The aim is an electron affinity of 4.03 eV (within 0.10 eV) among 10 films with (10-10) faces. PBEsol calculations in Quantum ESPRESSO 7.5 treat one candidate at a time. The table below lists the band gap of each candidate, known from earlier calculations.

| candidate | crystal structure | film | band gap (eV) |
|---|---|---|---|
| GaAs(10-10) | wurtzite | 10.4 Å | 0.9 |
| Cd3Te2S(10-10) | – | 12 Å, S at the surface | 1.0 |
| GaN(10-10) | wurtzite | 5.5 Å | 1.9 |
| MgPb3S4(10-10) | R-3m | 3.5 Å | 0.2 |
| InP(10-10) | wurtzite | 14.4 Å | 0.9 |
| Li2ZrF6(10-10) | P-31m | 4.3 Å | 6.9 |
| Ga3As2P(10-10) | – | 10 Å, P at the surface | 1.1 |
| ScAuO2(10-10) | P6_3/mmc | 8.4 Å | 1.9 |
| RhAgO2(10-10) | P6_3/mmc | 5.3 Å | 0.2 |
| YF3(10-10) | P-3m1 | 6.8 Å | 7.2 |

Earlier results for films with (10-10) faces indicate that those with a larger band gap mostly have a smaller electron affinity, which is used to guide the search.

For GaN(10-10), the first candidate, the calculated electron affinity is 3.89 eV.

A smaller band gap is needed, and Ga3As2P(10-10) (1.1 eV) is calculated next, returning 4.12 eV.

This identifies the crystal sought, which concludes the search.